For NbN (WC type), the biaxial strain in the (0001) plane is to be found at which the density equals 7.791 g/cm³ to within 0.020 g/cm³. The question is answered by calculations with SevenNet-0, using SevenNet 0.13.0. No settings other than 0, +0.75, +1.5 and +2.25 % were considered in the calculations.

At 0 %, the first run yields 8.006 g/cm³.

The next run used +1.5 %, which gave 7.832 g/cm³. This setting was chosen on the side indicated by physics, since stretching a crystal usually lowers its density and the preceding value was too high.

The last step did not go far enough, although in the right direction. The next run is made at +2.25 %, yielding 7.748 g/cm³.

Although 7.791 g/cm³ is bracketed by the results for +1.5 % and +2.25 %, which are neighbouring settings, neither result is close enough to it. No finer setting is available. The best result is 7.832 g/cm³, for +1.5 %, and linear interpolation puts the target at about +1.87 %.